This page records a search among 10 films with (11-20) faces for a surface energy of 2.3 J/m² (tolerance 0.1 J/m²). Each candidate was calculated individually with PBE as implemented in the unnamed code.

For each candidate, the mean nearest-neighbour distance has already been calculated. These values are collected below.

| candidate | crystal structure | film | mean nearest-neighbour distance (Å) |
|---|---|---|---|
| CoNiPt(11-20) | P3m1 | 5.3 Å | 2.42 |
| TaSi2SnC2(11-20) | P3m1 | 4.7 Å | 2.00 |
| NaBiS2(11-20) | R-3m | 4.1 Å | 2.59 |
| VSi3C4(11-20) | P3m1 | 7.8 Å | 1.85 |
| TiNbInC(11-20) | P-6m2 | 6.3 Å | 2.30 |
| Si3Ge2Sn2C3(11-20) | R3m | 7.3 Å | 2.05 |
| BaSrO2(11-20) | R-3m | 9.6 Å | 2.51 |
| Ga3InSb4(11-20) | R3m | 4.5 Å | 2.67 |
| ScInN2(11-20) | R-3m | 11.5 Å | 2.20 |
| LaY4N5(11-20) | R-3m | 7.0 Å | 2.24 |

Earlier results for films with (11-20) faces show that those with a larger mean nearest-neighbour distance mostly have a lower surface energy. This tendency guides the choice of the next candidate. A first calculation on TiNbInC(11-20) yields 2.1 J/m². As the result falls short of the target, the search moves to a smaller mean nearest-neighbour distance. The next candidate, ScInN2(11-20) (2.20 Å), yields 1.9 J/m². The result for ScInN2(11-20) does not follow the expected trend and moves away from the target. The mean nearest-neighbour distance is therefore only a partial guide, and further candidates are considered. The next candidate is Si3Ge2Sn2C3(11-20), selected for its smaller mean nearest-neighbour distance of 2.05 Å, since the previous value was too low. Its result is 0.8 J/m². Contrary to the rule of thumb, the result for Si3Ge2Sn2C3(11-20) moved away from the target, so the mean nearest-neighbour distance is evidently not the only factor. The search continues. To raise the result, a candidate with a smaller mean nearest-neighbour distance is needed. VSi3C4(11-20), at 1.85 Å, gives 2.3 J/m². Since the value is within the tolerance, this crystal is identified as the one sought, and no further candidates need to be examined.